The task is to find a crystal with a mean nearest-neighbour distance of 2.7756 Å, within 0.0300 Å, among 13 crystals of space group P3m1. The mean nearest-neighbour distance of each candidate is computed separately with r2SCAN in the unnamed code. For all candidates, the mean atomic mass is available beforehand:

| candidate | mean atomic mass (u) |
|---|---|
| TiRu2MoN4 | 50 |
| AlRh | 65 |
| AlIn4BN6 | 48 |
| Si3Ge5 | 56 |
| NiRhRu2 | 91 |
| Cu2AgRu | 84 |
| Si4Ge3Sn | 56 |
| TiTaN | 81 |
| ZnCdTe2 | 108 |
| In6Sb2AsP3 | 92 |
| ZrHf2TaN4 | 86 |
| SrGaSiH | 47 |
| LaZnAuSb2 | 129 |

For crystals of space group P3m1, earlier results indicate that the mean nearest-neighbour distance is mostly larger where the mean atomic mass is higher. The choice of candidates follows this trend. The first candidate is Si3Ge5. Its mean nearest-neighbour distance comes out as 2.4014 Å. The result falls short of the target. We therefore choose NiRhRu2, whose mean atomic mass is higher (91 u), and obtain 2.5608 Å. This is too low, so a crystal with a higher mean atomic mass is tried next: ZnCdTe2, whose mean atomic mass is 108 u. It gives 2.7097 Å. The result is below target, so a higher mean atomic mass is called for. LaZnAuSb2 has 129 u and comes out at 2.7874 Å. The condition is satisfied, and the search is complete after four runs.